Which of the films with (11-20) faces has the wanted surface energy

We now ask which of 10 films with (11-20) faces has a surface energy of 0.46 J/m², within 0.03 J/m². The surface energy is calculated with PET-OMat-S in UPET 0.3.1, one candidate at a time. The following table gives the mean nearest-neighbour distance for each candidate, as obtained in earlier calculations.

| candidate | crystal structure | film | mean nearest-neighbour distance (Å) |
|---|---|---|---|
| MnCo(11-20) | WC type | 8.5 Å | 2.42 |
| Al2SbAs(11-20) | P3m1 | 4.2 Å | 2.48 |
| NiAuSb2(11-20) | P-3m1 | 6.3 Å | 2.60 |
| InBPN(11-20) | R3m | 5.1 Å | 1.75 |
| NaFeO2(11-20) | R-3m | 4.6 Å | 2.04 |
| InN(11-20) | wurtzite | 3.5 Å | 2.07 |
| AlGaSbAs(11-20) | R3m | 8.3 Å | 2.52 |
| Ga2In3Sb4As(11-20) | R3m | 9.0 Å | 2.69 |
| ScTlS2(11-20) | P6_3/mmc | 7.5 Å | 2.61 |
| CoAg(11-20) | WC type | 6.8 Å | 2.48 |

To choose among the candidates, we use a trend seen in earlier results for films with (11-20) faces: those with a larger mean nearest-neighbour distance mostly show a lower surface energy.

We begin with NiAuSb2(11-20), which gives 0.66 J/m². We are above the target, and a crystal with a larger mean nearest-neighbour distance comes next: Ga2In3Sb4As(11-20), at 2.69 Å. Its result is 0.37 J/m². From a linear estimate based on the last two runs, the target should lie at a mean nearest-neighbour distance near 2.66 Å. The closest candidate left is ScTlS2(11-20), with 2.61 Å. Its result is 0.45 J/m². Since this falls within the tolerance, this crystal is the answer, found after three runs.